## Crystals that contain nitrogen: selection by band gap

Among 12 crystals that contain nitrogen, a crystal with a band gap of 5.01 eV ± 0.20 eV is sought. Candidates are calculated one by one with G0W0@PBE in VASP 6.6.1. Lattice parameters and atomic positions come from an earlier relaxation with PBEsol.

Known mean atomic mass of the candidates:

\begin{tabular}{lrr}
\hline
candidate & structure & mean atomic mass (u) \\
\hline
Al3GaB2N6 & P3m1 & 21.4 \\
ScAl5N6 & C2/m & 22.0 \\
Y3AlN4 & P-43m & 43.7 \\
ZrTiSi2N4O2 & P1 & 28.3 \\
Sc3InN4 & Pmmm & 38.2 \\
GaInN2 & C2/m & 53.1 \\
CuCSN & P6\_3mc & 30.4 \\
MgSiN2 & I-42d & 20.1 \\
YMgGaSnN4 & Pm & 44.7 \\
LiPN2 & I-42d & 16.5 \\
Sc2AlN3 & Cmc2\_1 & 26.5 \\
RbN3 & P4/mmm & 31.9 \\
\hline
\end{tabular}

Earlier results for crystals that contain nitrogen show that those with a higher mean atomic mass mostly have a smaller band gap. This guides the choice of candidates.

1. Run 1: ZrTiSi2N4O2, band gap 4.56 eV.
2. Too low. Moving to a lower mean atomic mass, Sc2AlN3 (26.5 u) is calculated next and gives 1.99 eV.
3. With Sc2AlN3, the result moved away from the target instead of toward it. The mean atomic mass alone does not decide, and the search is continued. Since the result falls short of the target, the search turns to LiPN2, whose mean atomic mass is lower, at 16.5 u. Its result is 5.33 eV.
4. Linear estimate from the last two points: target at a mean atomic mass of about 17.5 u. Closest remaining candidate: MgSiN2, at 20.1 u. Result: 4.89 eV.

With a deviation from 5.01 eV inside the tolerance, this crystal is the one sought.